### Screening crystals that contain germanium for a target maximum zone-centre phonon frequency without LO shift

Target: a maximum zone-centre phonon frequency without LO shift of 263.81 cm⁻¹, within 30.00 cm⁻¹, among 15 crystals that contain germanium. Candidates are calculated one at a time with PBEsol in the unnamed plane-wave code.

For each candidate the mean atomic mass is known in advance:

```
candidate	mean atomic mass (u)
Cs2GePbI6 (Fm-3m)	130.71
Ti2Pt2SiGe (R3m)	97.77
TiSi4GeN8 (Pm)	24.64
ZrTiSi2Ge2 (F222)	56.75
ZnNi2Ge (Heusler)	63.85
GeSn2Pb5 (P3m1)	168.26
ZrNbGe2O6 (Pmm2)	42.54
Si4GeSn5 (R3m)	77.85
SiGeO4 (P2_1)	27.45
GaInGeO4 (R3m)	45.88
Hf2SiGeSe2 (P-4m2)	102.61
GeSnO4 (Cmmm)	42.56
NiPtGe (Pmmn)	108.80
Ti2Pd3WGe3 (Amm2)	90.75
Si2GeSnO8 (Pm)	31.29
```

The choice relies on earlier results for crystals that contain germanium: where the mean atomic mass is higher, the maximum zone-centre phonon frequency without LO shift is mostly lower.

Ti2Pt2SiGe is calculated first: 325.11 cm⁻¹.

A candidate with a higher mean atomic mass should bring the value down. The next one is Hf2SiGeSe2, whose mean atomic mass is 102.61 u, and it gives 311.70 cm⁻¹.

Too high. Next is NiPtGe, with the higher mean atomic mass of 108.80 u, giving 264.61 cm⁻¹.

This crystal satisfies the search for 263.81 cm⁻¹. Total: three runs.